**Tuning the volume per atom of ZrHfO4 (P-4m2) by strain along [110] under uniaxial stress**

The aim is to find the strain along [110] under uniaxial stress at which ZrHfO4 (P-4m2) has a volume per atom of 11.008 Å³ to within 0.010 Å³. Each run is a PBEsol calculation in VASP. Runs are restricted to 0, +1, +2 and +3 %, with no intermediate settings possible.

The first run, at +2 %, gives 11.080 Å³.

The current value is too high. It is known that stretching a crystal usually gives it more volume. Accordingly, +1 % comes next and yields 11.010 Å³.

The tolerance is met, and the search concludes.